For ZnHgSeS (P3m1), the biaxial strain in the (0001) plane giving a mean nearest-neighbour distance of 2.4597 Å within 0.0010 Å is located with PBEsol calculations in VASP 6.6.1. Computations were restricted to -0.8, 0, +0.8 and +1.6 %.

The first run, at 0 %, gives 2.4472 Å. As stretching a crystal usually moves its atoms apart and the result so far is too low, the search moves to +0.8 %, giving 2.4538 Å. A linear estimate from the last two runs puts the target at about +1.52 %. The nearest setting available is +1.6 %, which gives 2.4603 Å. This is within tolerance of the target, and the search ends.